Target volume per atom of FeCo3 (Cmmm): scan over biaxial strain in the (001) plane

This search looked for the biaxial strain in the (001) plane at which FeCo3 (Cmmm) had a volume per atom of 11.630 Å³, within 0.020 Å³. All runs used MEAM in LAMMPS 22 Jul 2025. Runs could be carried out only at -1.2, 0, +1.2 and +2.4 %.

At 0 %, the first calculation gave 11.293 Å³. So far the value had been too low. It is established that stretching a crystal usually gives it more volume, so +2.4 % was chosen for the next run, and it gave 11.633 Å³. That result was close enough to 11.630 Å³, so the search stopped after two runs.